# Choosing among crystals of the CdI2 type to match a set formation energy

The aim is to find a crystal among 11 crystals of the CdI2 type whose formation energy is -0.15 eV/atom, accurate to 0.02 eV/atom. Candidates are run one at a time with PBE in GPAW 26.7.0. Earlier calculations provide the volume per atom for every candidate, shown here.

| candidate | volume per atom (Å³) |
|---|---|
| IrRu2 | 14.0 |
| Fe2Pt | 13.7 |
| Pd2Pt | 15.4 |
| MnFe2 | 11.3 |
| SrSi2 | 23.8 |
| Mg2Co | 17.1 |
| LiIn2 | 23.1 |
| Al2Ga | 17.2 |
| Co2Cu | 11.3 |
| Nb2C | 14.1 |
| CoRu2 | 13.0 |

For crystals of the CdI2 type, previous results suggest that the formation energy is usually lower when the volume per atom is larger. This steers the search.

Starting with IrRu2, the result is 0.02 eV/atom.

This is above the target, so we move to a crystal with a larger volume per atom, namely Al2Ga (17.2 Å³), which gives 0.02 eV/atom.

Too high, then, so we look for a larger volume per atom and pick LiIn2 (23.1 Å³). The result is -0.16 eV/atom.

That matches the target of -0.15 eV/atom, and the search stops after three runs.